Using MACE-MPA-0 in MACE 0.3.16, I compute the elastic constant C12 of one candidate after another among 10 crystals of space group P3m1 that contain nitrogen until one is at 44 GPa to within 7 GPa.

I collected the formation energy of the candidates from earlier calculations:

```
candidate  formation energy (eV/atom)
B2PN                          −0.2853
Cr2WMoN4                      −0.3791
HgSiPN                         0.0920
HgSiAsN                        0.1508
HgSiSbN                        0.3423
GaAlN2                        −0.9922
In6As5N                       −0.0909
TiNbN2                        −1.1438
CrMoCN                        −0.2077
In6AsP2N3                      0.0533
```

I go by a trend among crystals of space group P3m1 that contain nitrogen: a higher formation energy usually comes with a lower elastic constant C12. Candidate 1 is Cr2WMoN4. Result: 266 GPa. Too high. I moved to HgSiAsN, whose formation energy is higher (0.1508 eV/atom), and got 66 GPa. Above target. Next candidate: HgSiSbN, formation energy 0.3423 eV/atom, which is higher. It gives 47 GPa. This is within tolerance, so the search ends here after three runs.